### Share of Nb replaced by Hf needed to reach a target density for Nb3B2 (P4/mbm)

Using the unnamed code with HSE06, we look for the share of Nb replaced by Hf at which the density of Nb3B2 (P4/mbm) comes to 8.929 g/cm³, to within 0.200 g/cm³. Runs are possible only at 0, 16.7, 50, 83.3 and 100 %.

First run: 83.3 %, giving 11.949 g/cm³. That is too high, and one run does not show which way to go, so a second run follows at 50 %. It gives 10.526 g/cm³.

By a linear estimate, the target lies at about 13 %. Running at the nearest setting, 16.7 %, yields 8.892 g/cm³. The target of 8.929 g/cm³ is met within the tolerance, and the search is complete after three runs.